Adjusting pressure to reach a chosen Drude plasma energy in Ba2N (R-3m)

I wanted to find the pressure at which the Drude plasma energy of Ba2N (R-3m) reaches 2.169 eV, within 0.004 eV, using r2SCAN calculations in VASP 6.6.1. I can only run calculations at the following settings: 0, 0.5, 1 and 2 GPa.

At 0 GPa, the first result was 2.122 eV.

I started at the end of the available range and got a value that was too low. That leaves only the settings on one side, and I continued with 0.5 GPa, which gave 2.143 eV.

A straight line through the last two runs reaches the target at about 1.12 GPa. The nearest available setting is 1 GPa, which gave 2.167 eV.

The result lies within the tolerance of the target, so no further runs are needed.

Below I list the complete set of runs described so far, ordered as they were made.

```
pressure (GPa)  Drude plasma energy (eV)
0                                  2.122
0.5                                2.143
1                                  2.167
```